The question was what pressure brings the lattice parameter c of ZnSnAs2 (I-42d) to 11.83 Å, give or take 0.02 Å. I searched for the answer with PBE in VASP 6.6.1. Any run I do has to be at one of 0, 1.5, 3 and 6 GPa, as no other settings are possible.

Starting at 3 GPa, I got a value of 11.74 Å.

The value so far was too low. Since pressure usually shortens the lattice parameters, I knew which side to go to, and the next run at 0 GPa gave 11.93 Å.

A straight line through the last two runs reaches the target at about 1.6 GPa. The nearest setting I could use was 1.5 GPa, and it gave 11.83 Å.

This meets the target of 11.83 Å within the tolerance, and I ended the search after three runs.